The question is which of 16 crystals of the CsCl type has a shear modulus of 51.3 GPa, to within 4.0 GPa. Candidates are calculated one after the other with PBEsol in CP2K 2026.2. Previous calculations have determined the mean nearest-neighbour distance of all candidates. The table gives these results.

```
candidate  mean nearest-neighbour distance (Å)
TiTc                                    2.6604
MnRh                                    2.5940
ZnCu                                    2.5271
RuGe                                    2.6171
LiSc                                    2.9987
AlCo                                    2.4430
TiRe                                    2.6707
HfZn                                    2.8245
AuSn                                    3.0508
LiHg                                    2.8308
AlPd                                    2.6451
ScAg                                    2.9308
InPd                                    2.8251
FeCo                                    2.4308
ZnAg                                    2.7047
LiAg                                    2.6940
```

Earlier work on crystals of the CsCl type links the mean nearest-neighbour distance to the shear modulus inversely. Where the mean nearest-neighbour distance is larger, the shear modulus mostly falls. This guides the selection.

1. The calculation begins with TiTc and yields 79.9 GPa.
2. Too high a value calls for a larger mean nearest-neighbour distance. The candidate HfZn, with 2.8245 Å, is calculated next and gives 52.0 GPa.

This is the crystal that was looked for. No further candidate needs to be examined.